The goal is a uniaxial stress of 2.294 GPa for Ti2SiGe3 (C2), within 0.200 GPa, by adjusting the strain along [001] under uniaxial stress. The runs below were done with PBE in GPAW. Of all the settings one might want, only -1, -0.5, +0.5 and +1 % can actually be computed.

At −1 % the result is −2.562 GPa. Here it helps to recall that more stretching needs more tensile stress. The value is currently too low, so the next run uses +0.5 % and gives 1.222 GPa. A straight line through the last two runs reaches the target at about +0.92 %. The nearest available setting is +1 %, which gives 2.413 GPa. That is within tolerance of the target, so the search stops here.